Task: find the biaxial strain in the (001) plane at which the density of Al5GaAs2P4 (Cm) reaches 3.05 g/cm³, within 0.01 g/cm³. Calculations with r2SCAN in VASP. Runs are available only at -2, -1, 0, +1 and +2 %.

Start at 0 %. Result: 3.12 g/cm³.

The result is too high, and stretching a crystal usually lowers its density. That points to +2 %, which was run next and gives 3.04 g/cm³.

That meets the tolerance. No further runs needed.